This search looks for the pressure that gives Co2Si (P6_3/mmc) a lattice parameter c of 4.72 Å, with a tolerance of 0.01 Å. All runs use PBEsol in VASP. Runs are available only at 0, 4, 8 and 16 GPa.

The first run, at 4 GPa, gives 4.80 Å. It is known that pressure usually shortens the lattice parameters. The value so far being too high, 8 GPa was chosen next and gave 4.77 Å.

A straight line through the last two runs reaches the target at about 14.7 GPa. The nearest available setting, 16 GPa, gives 4.72 Å. The value is close enough to the target, so no further run is needed. The search took three runs.